We want a crystal among 13 crystals that contain gold whose elastic constant C12 is 69 GPa to within 4 GPa. Each candidate is calculated separately with MACE-MPA-0 in MACE 0.3.16. The table lists the volume per atom of each candidate, taken from earlier calculations.

| candidate | volume per atom (Å³) |
|---|---|
| RbAuTe2 (P6_3/mmc) | 33.5 |
| Na4MgAu (I422) | 29.1 |
| Th2AlAu3 (P-6m2) | 23.1 |
| NiAuSnSb (P3m1) | 20.7 |
| CuAu5Sn6 (P-3m1) | 23.1 |
| AuSb2 (fluorite) | 26.7 |
| CsAu3Se2 (P-3m1) | 34.0 |
| ZnAlAu (half-Heusler) | 18.7 |
| ScFeAu2O4 (P-3m1) | 13.6 |
| BaAu2SnO4 (P-3m1) | 19.6 |
| BaYAu2O5 (P4/mmm) | 15.4 |
| LuAuO2 (P6_3/mmc) | 15.8 |
| FeAu7 (Fm-3m) | 17.6 |

Earlier results for crystals that contain gold show that those with a larger volume per atom mostly have a lower elastic constant C12. This guides the choice.

We begin with RbAuTe2. Its elastic constant C12 comes out as 35 GPa. This is too low, so the next candidate has a smaller volume per atom: AuSb2, at 26.7 Å³. It gives 68 GPa. With this result, the crystal fits the target of 69 GPa, and no further candidates are needed. The search took two runs.